## Picking a crystal from crystals that contain yttrium by its mean nearest-neighbour distance

This page records a search among 12 crystals that contain yttrium for a mean nearest-neighbour distance of 2.386 Å (tolerance 0.020 Å). Calculations were done one by one with PBEsol in VASP. The candidates, with their known mean atomic mass:

| candidate | structure | mean atomic mass (u) |
|---|---|---|
| YSc2In2N5 | C2/c | 47.85 |
| Y2ScAlN4 | C2/m | 38.22 |
| YAlGa2N4 | R3m | 38.92 |
| YAlGaN3 | Amm2 | 37.94 |
| YMgIr | Imma | 101.81 |
| YCo2Ni2B | C222 | 55.83 |
| Na2YBiSb | P4/nmm | 93.13 |
| YInN2 | P-3m1 | 57.94 |
| Y2CdSe4 | P-6m2 | 86.59 |
| YSc4AlIn2N8 | C2/m | 39.84 |
| Y6ScInN8 | P2/m | 50.33 |
| Y2Mn2AlSb | Amm2 | 72.74 |

I chose the next candidate using a trend from earlier results for crystals that contain yttrium: where the mean atomic mass is higher, the mean nearest-neighbour distance is mostly larger as well. I began with YCo2Ni2B and got 2.215 Å. Below the target, so I went to a higher mean atomic mass. Y2Mn2AlSb (72.74 u) gives 2.736 Å. From a linear estimate over the last two runs, the mean atomic mass should be about 61.38 u. The closest remaining candidate is YInN2 at 57.94 u, which gives 2.372 Å. This crystal fits the target within the tolerance, and I stopped the search after three runs.